**Screening crystals that contain nitrogen by maximum zone-centre phonon frequency without LO shift**

Which of the 12 crystals that contain nitrogen has a maximum zone-centre phonon frequency without LO shift of 547.7 cm⁻¹, give or take 7.0 cm⁻¹? I checked one candidate at a time with PET-OMAD-S calculations in UPET 0.3.1.

From calculations done before, the mean nearest-neighbour distance of each candidate is as follows:

| candidate | mean nearest-neighbour distance (Å) |
|---|---|
| HfTiN (Pmn2_1) | 2.1214 |
| Al3GaAs2N2 (Fmm2) | 2.0879 |
| MgAl2GeN4 (I-4) | 1.9089 |
| TaN (rock salt) | 2.1872 |
| Cd4SbBr2N (I-4m2) | 2.5576 |
| Y2Sc2GaN5 (C2/m) | 2.1922 |
| AlGa2AsN4 (P-4m2) | 1.9588 |
| AlBPN (P3m1) | 1.7684 |
| Sc3Al3Ga2N8 (Cmm2) | 1.9546 |
| Sc4AlN5 (R-3m) | 2.1847 |
| YSc4InN6 (C2/m) | 2.2211 |
| Ta2Nb2CN3 (I4/mmm) | 2.1594 |

Earlier results for crystals that contain nitrogen show that those with a larger mean nearest-neighbour distance mostly have a lower maximum zone-centre phonon frequency without LO shift, so I used that to guide the choice. The first candidate was Sc4AlN5, and its maximum zone-centre phonon frequency without LO shift came out as 679.8 cm⁻¹. With the result too high, Cd4SbBr2N came next because of its larger mean nearest-neighbour distance (2.5576 Å). It gave 552.0 cm⁻¹. This one fits, and the search ended after two runs.